The aim is to find the biaxial strain in the (001) plane at which Cs2SnI4BrCl (I4mm) has a band gap of 0.758 eV, to within 0.020 eV. Runs are made with MS2 in GPAW. These values rest on structures relaxed earlier with r2SCAN. The calculations are limited to -1.5, 0, +1.5 and +3 %, and no other settings are possible.

Run 1 is at +3 %. It gives 1.135 eV. First run: extreme setting, value too high. Only the settings on one side remain, so 0 % comes next. Result: 0.882 eV. From the last two results, a straight line meets the target at roughly −1.5 %. The run at −1.5 %, the closest available, gives 0.746 eV. The result falls within the tolerance. No further runs are needed.

All runs from this search are collected below in the order they were carried out.

```
strain (%)  band gap (eV)
3                   1.135
0                   0.882
−1.5                0.746
```